For V2AlC (P6_3/mmc), the aim is an in-plane stress of 2.9 GPa, within 0.7 GPa, by adjusting the biaxial strain in the (0001) plane. Each run is calculated with PET-OMAD-S in UPET. No settings other than -2, -1, +1 and +2 % were accessible to the calculations.

The first run, at +2 %, gives 6.2 GPa. Since more stretching needs more tensile stress and the present value is too high, +1 % is the natural next setting. It yields 3.2 GPa. The result meets the target of 2.9 GPa within the tolerance, so the search stops here.